## Dependence of the mean nearest-neighbour distance of ZrSe2 (CdI2 type) on strain along [1-100] under uniaxial stress

A target mean nearest-neighbour distance of 2.6870 Å, with a tolerance of 0.0002 Å, is set for ZrSe2 (CdI2 type). The required strain along [1-100] under uniaxial stress is located by calculations with PBE+D3(BJ) in VASP 6.6.1. The available settings are limited to -2, -1, 0, +1 and +2 %.

The search is started at −1 %, where 2.6783 Å is obtained.

The value obtained so far is too low. Since stretching a crystal usually moves its atoms apart, 0 % was run next, and 2.6860 Å was obtained.

The direction of the last step was correct, though not sufficient. At +1 %, further along, 2.6865 Å is obtained.

By linear estimate, the target should be reached at about +2.0 %. The next run is therefore made at +2 %, which gives 2.6871 Å.

The result is close enough to 2.6870 Å, so the search is ended. In total, four runs were made.